At which thickness of a hydrogen-capped film with (0001) faces does the band gap of C (P6_3/mmc) come to 2.892 eV, within 0.020 eV? Calculations with HSE06@PBE in GPAW give the answer. The structures used here are not relaxed with the same method. They were relaxed earlier with PBEsol. Results can be looked up for the settings 6.2, 10.4, 14.6 and 18.7 Å, but not for any intermediate setting.

We start at 6.2 Å, which gives 3.369 eV. The first run was made at an extreme setting, and the result was above the target. Only one side of the range is left to try. With 14.6 Å the value is 2.971 eV. That moved in the right direction but fell short, so we go on to 18.7 Å and get 2.896 eV. This is within the tolerance, so the search stops here.